Among 11 films that contain silicon, we look for one with a work function of 4.174 eV, to within 0.030 eV. Calculations use r2SCAN in VASP 6.6.1, one candidate per run. We start from the mean nearest-neighbour distance of each candidate, known from earlier calculations:

<table>
<tr><th>candidate</th><th>crystal structure</th><th>film</th><th>mean nearest-neighbour distance (Å)</th></tr>
<tr><td>MoSiGe(010)</td><td>Fdd2</td><td>8.8 Å</td><td>2.491</td></tr>
<tr><td>RuMoSi(110)</td><td>half-Heusler</td><td>6.1 Å</td><td>2.428</td></tr>
<tr><td>HfVSi(100)</td><td>P4/nmm</td><td>7.2 Å</td><td>2.556</td></tr>
<tr><td>BaSi2(11-20)</td><td>CdI2 type</td><td>10.1 Å</td><td>2.735</td></tr>
<tr><td>TiSiGe(010)</td><td>Fdd2</td><td>6.5 Å</td><td>2.595</td></tr>
<tr><td>NiIrSi2(100)</td><td>Pmn2_1</td><td>3.4 Å</td><td>2.222</td></tr>
<tr><td>MgIr2Si(110)</td><td>Heusler</td><td>4.2 Å</td><td>2.526</td></tr>
<tr><td>Mo2Si3Ge(010)</td><td>Amm2</td><td>9.1 Å</td><td>2.544</td></tr>
<tr><td>TiMoSi2(100)</td><td>Pmn2_1</td><td>5.9 Å</td><td>2.444</td></tr>
<tr><td>Pt2Si(10-10)</td><td>P-62m</td><td>11.2 Å</td><td>2.405</td></tr>
<tr><td>Hf2Ni3Si4(110)</td><td>Cmce</td><td>7.2 Å</td><td>2.358</td></tr>
</table>

Earlier results for films that contain silicon show that those with a larger mean nearest-neighbour distance mostly have a smaller work function. We use this to guide the choice. The first candidate is MgIr2Si(110), with a work function of 4.426 eV. That result is too high, so a crystal with a larger mean nearest-neighbour distance comes next: TiSiGe(010), whose mean nearest-neighbour distance is 2.595 Å. It gives 3.976 eV. The linear estimate from the last two results points to a mean nearest-neighbour distance near 2.565 Å. The nearest remaining crystal is HfVSi(100) (2.556 Å), which gives 4.169 eV. This is the crystal we were looking for, so the search ends here.